Target: a volume per atom of 10.0 Å³ for Co (fcc), tolerance 0.1 Å³. Variable: pressure. Calculations: PBE in VASP. Calculations can be carried out for 0, 5, 10 and 20 GPa only, and at no other setting.

Starting at 0 GPa, the calculation gives 10.8 Å³.

Status: too high. Because pressure lowers the volume per atom, the search moves to 10 GPa, which yields 10.4 Å³.

A straight line through the last two runs reaches the target at about 20.0 GPa. The nearest available setting is 20 GPa, which gives 10.0 Å³.

The target of 10.0 Å³ is met within tolerance, and the search stops here.